**Matching a required volume per atom among crystals of space group I-42m**

Which of 8 crystals of space group I-42m reaches a volume per atom of 23.06 Å³, within 0.60 Å³? Candidates are calculated one after another with PBE in GPAW 26.7.0. The table gives the known mean atomic mass of every candidate.

```
candidate   mean atomic mass (u)
ScCd2CuS4                     58
Rb3NbTe4                     107
MnAl2Te4                      88
Zr3SnO8                       43
CdCu2SnSe4                    84
Ga4As3P                       67
FeCu2SnS4                     54
NiSi3P4                       33
```

In earlier results for crystals of space group I-42m, the mean atomic mass and the volume per atom mostly rise together. A candidate with a higher mean atomic mass is therefore expected to have a larger volume per atom. Candidate one, FeCu2SnS4, yields 20.20 Å³. The result is below target. Next is ScCd2CuS4, with a higher mean atomic mass of 58 u, giving 23.50 Å³. Search complete: ScCd2CuS4, with 23.50 Å³, after two runs.